**Matching a target density among crystals of space group R-3m**

Among 9 crystals of space group R-3m, which one reaches a density of 4.20 g/cm³, within 0.40 g/cm³? Calculations with PET-OMat-S in UPET go through them one at a time. The mean atomic mass of each candidate is already known and is listed below.

```
candidate	mean atomic mass (u)
ZrTiO4	33.8
CoCuS2	46.6
NbW4	165.7
Li2MgMn3O8	23.6
KAsS2	44.5
BaTiF6	37.4
AlCuS2	38.7
AlNi	42.8
TaMo	138.4
```

The choice is guided by a trend seen earlier for crystals of space group R-3m: those with a higher mean atomic mass tend to have a higher density.

Candidate one is NbW4, and it gives 16.65 g/cm³. Too high, so the next pick has a lower mean atomic mass. That is ZrTiO4, at 33.8 u, and it comes out at 5.45 g/cm³. The result is above the target. Moving to a lower mean atomic mass, we try Li2MgMn3O8 (23.6 u), which gives 3.82 g/cm³. That is a match, which ends the search after three runs.